Problem: which of 14 crystals of space group I4/mmm that contain oxygen has a mean nearest-neighbour distance of 2.22 Å, within 0.01 Å? I calculate the mean nearest-neighbour distance with r2SCAN in the unnamed code, one candidate at a time. Below is the mean atomic mass of every candidate, known before the search.

<table>
<tr><th>candidate</th><th>mean atomic mass (u)</th></tr>
<tr><td>Ba3In2O6</td><td>67</td></tr>
<tr><td>Ti2N2O</td><td>28</td></tr>
<tr><td>Ba3Zr2O7</td><td>59</td></tr>
<tr><td>Gd2BiO2</td><td>111</td></tr>
<tr><td>Sr2Ti2Bi2OF2</td><td>83</td></tr>
<tr><td>Ba2Fe2H2Se2O</td><td>62</td></tr>
<tr><td>Sr2Ti2Sb2OF2</td><td>63</td></tr>
<tr><td>Sr2Ti2As2OF2</td><td>53</td></tr>
<tr><td>Ba3Sc2O6</td><td>54</td></tr>
<tr><td>Sr4Ti3O10</td><td>38</td></tr>
<tr><td>Sr3Zr2O7</td><td>46</td></tr>
<tr><td>Sr3Hf2O7</td><td>61</td></tr>
<tr><td>Ba3In2O5F2</td><td>63</td></tr>
<tr><td>Sr2Zn3As2O2</td><td>61</td></tr>
</table>

Among crystals of space group I4/mmm that contain oxygen, a higher mean atomic mass has mostly gone with a larger mean nearest-neighbour distance in earlier results, and this guides my choice.

My first choice is Gd2BiO2, which gives 2.52 Å. Too high. I move to a lower mean atomic mass and choose Sr2Ti2Bi2OF2 (83 u), which gives 2.44 Å. To bring the value down I need a lower mean atomic mass, so I calculate Ba3Zr2O7 (59 u) and find 2.26 Å. Linear estimate: a mean atomic mass of about 54 u. Among the remaining crystals Ba3Sc2O6 is closest, with 54 u, and I find 2.21 Å. That matches the target of 2.22 Å within the tolerance, so I stop here.